The goal: among 15 crystals of space group P3m1 that contain nitrogen, find an elastic constant C11 of 282.1 GPa. Within 20.0 GPa is fine. The elastic constant C11 comes from PET-MAD-S 1.6, run in UPET 0.3.1, candidate by candidate. Each candidate has a known formation energy from earlier calculations. They are listed below.

```
candidate,formation energy (eV/atom)
YScGaN3,-1.40
TaNb2VN4,-1.34
HfHgSbN,0.15
In2BAs2N,-0.03
Al3SbAsN,-0.32
GaIn5SbN5,-0.10
AlGa4BN6,-0.75
Al3SbPN,-0.38
YAl4InN6,-1.24
ZrV5CN5,-1.13
AlWCN,-0.33
TaWMo2N4,-0.38
Cd2SiGeN4,-0.01
YScAlN3,-1.74
YScInN3,-1.37
```

Earlier results for crystals of space group P3m1 that contain nitrogen show a pattern. Those with a higher formation energy mostly have a lower elastic constant C11. We use that to pick the next candidate.

Start with HfHgSbN. It comes out at 63.6 GPa.

Too low. So next we want a lower formation energy. That's AlGa4BN6, at −0.75 eV/atom. It gives 296.0 GPa.

That matches 282.1 GPa. This is the one. It took two runs.